The task is to find which of 9 films that contain magnesium has an ionisation energy of 4.48 eV, to within 0.08 eV. The ionisation energy is calculated for one candidate at a time with LDA in VASP. The crystal structures were relaxed beforehand with HSE06.

Earlier calculations give the following values of band gap for the candidates.

| candidate | crystal structure | film | band gap (eV) |
|---|---|---|---|
| Mg2ZnSe2S(100) | Cmc2_1 | 18.5 Å | 2.34 |
| MgF2(101) | rutile | 12.8 Å | 5.95 |
| Sr2MgSb2(110) | Cmc2_1 | 9.2 Å | 0.73 |
| SrMg2As2(11-20) | P-3m1 | 17.6 Å | 1.15 |
| Mg2AlAgS4(100) | I-42m | 14.2 Å | 1.34 |
| Mg2CdSeS2(010) | Cmc2_1 | 3.6 Å | 2.84 |
| Mg3BN3(110) | P4/mmm | 4.4 Å | 0.99 |
| MgTe(11-20) | NiAs type | 10.5 Å | 1.04 |
| MgZnSe2(110) | I-42d | 8.2 Å | 2.19 |

The selection draws on earlier results for films that contain magnesium, in which a larger band gap has mostly been accompanied by a higher ionisation energy.

The first calculation, for Mg2CdSeS2(010), yields 6.38 eV.

Being too high, this points towards a smaller band gap. The candidate Sr2MgSb2(110), with a band gap of 0.73 eV, gives 3.35 eV.

From the last two results, a linear estimate puts the target at a band gap of roughly 1.52 eV. Among those left, Mg2AlAgS4(100) is nearest with 1.34 eV. It yielded 6.42 eV.

The last two results, joined by a straight line, point to a band gap of about 0.95 eV. Mg3BN3(110), with 0.99 eV, is the closest remaining candidate and gives 4.50 eV.

This crystal meets the requirement, and no further candidates need checking.